The band gap is calculated with LAK in VASP 6.6.1 for one candidate at a time, until one of 10 crystals that contain phosphorus gives 1.442 eV within 0.090 eV. Relaxation of the crystal structures had been carried out with r2SCAN in advance. Each candidate is listed below together with its known mean atomic mass.

\begin{tabular}{lrr}
\hline
candidate & structure & mean atomic mass (u) \\
\hline
AlPO4 & P3\_121 & 20 \\
AlGaInP3 & P3m1 & 51 \\
GaInAsP & Cm & 73 \\
Ba2TlPCl2 & P-6m2 & 97 \\
GaInP2 & P3m1 & 62 \\
Al4As2PN & I-4 & 38 \\
VMoP2 & P3m1 & 52 \\
Al5As4P & Imm2 & 47 \\
HfP2S6 & Fdd2 & 48 \\
Ca6P3Br2Cl & P31m & 44 \\
\hline
\end{tabular}

Earlier results for crystals that contain phosphorus show that those with a higher mean atomic mass mostly have a smaller band gap. This is used to guide the choice of candidates.

The search starts with Ba2TlPCl2, for which 0.728 eV is obtained. The result is too low. GaInAsP, whose mean atomic mass is lower at 73 u, follows and gives 0.968 eV. The linear estimate based on the last two results is a mean atomic mass of 26 u. AlPO4, with 20 u, is the closest candidate left, and 6.382 eV is obtained. From a straight line through the two latest results, a mean atomic mass of about 68 u is expected. Of the remaining crystals, GaInP2 (62 u) is nearest, giving 1.498 eV. This matches 1.442 eV within the tolerance, so the search is concluded with this crystal.